Tuning the lattice parameter c of TiO2 (P6_222) by share of Ti replaced by Ge

Target: a lattice parameter c of 6.11 Å (within 0.01 Å) for TiO2 (P6_222). The share of Ti replaced by Ge is varied and each setting is calculated with rigid-ion Morse in LAMMPS 22 Jul 2025. The answer is limited to the computed settings, which are 0, 33.3, 66.7 and 100 %.

At 100 %, the starting point, the result is 6.02 Å.
Because the first run, at the end of the range, gave too low a value, all remaining candidates lie on one side. The next is 66.7 %, with a result of 6.10 Å.
This satisfies the tolerance. No more settings are tried.